**The volume per atom of crystals of space group Cmmm and how to select by it**

Using revPBE calculations in GPAW 26.7.0, one crystal at a time, we look among 11 crystals of space group Cmmm for a volume per atom of 14.902 Å³, within 0.200 Å³.

The mean atomic mass is already known for every candidate and is listed in the table below.

| candidate | mean atomic mass (u) |
|---|---|
| GeSn3O8 | 46.4 |
| VW | 117.4 |
| Al3InN4 | 31.5 |
| Sc2AlInN4 | 36.0 |
| TiSnO4 | 38.4 |
| SiSn3O8 | 42.7 |
| NbSi | 60.5 |
| TiSi | 38.0 |
| TiSiO4 | 23.3 |
| HfSiO4 | 45.1 |
| ZrSiO4 | 30.6 |

Earlier results for crystals of space group Cmmm show that those with a higher mean atomic mass mostly have a larger volume per atom, and we use this to guide the choice among the candidates.

The search opens with TiSiO4, whose volume per atom is 9.568 Å³. The value lies below the target, so the next candidate should have a higher mean atomic mass. We take VW, with 117.4 u, and obtain 15.034 Å³. We have therefore found the crystal we were looking for, after two runs in total.